You wanted to know what share of Si replaced by Al brings the density of states near the Fermi level of RuWSi (P-62m) to 0.863 states/eV per atom, give or take 0.007 states/eV per atom. I ran PBE calculations in Quantum ESPRESSO 7.5 to find out. The calculations can only be run at 0, 33.3, 66.7 and 100 %.

A first calculation at 66.7 % came out at 0.768 states/eV per atom. Too low, then, though from one point there's no telling which way to go. I therefore did a second run at 100 %, which came out at 0.729 states/eV per atom. That was the wrong direction. Going to the other side, at 0 %, gave 0.866 states/eV per atom. That falls within the tolerance, so no further runs were needed.